For GaN (wurtzite), the biaxial strain in the (11-20) plane is sought at which the volume per atom comes to 11.93 Å³, with a tolerance of 0.04 Å³. The runs are PBE+D3 calculations performed in SIESTA. Within the present scheme, calculations are possible exclusively at -1.5, 0, +1.5 and +3 %.

Starting at -1.5 %, the calculation returns 11.47 Å³.
The current value is too low. It is known that stretching a crystal usually gives it more volume. The search therefore moves to +1.5 %, which yields 11.95 Å³.
The result is within the tolerance, so the search is complete after two runs.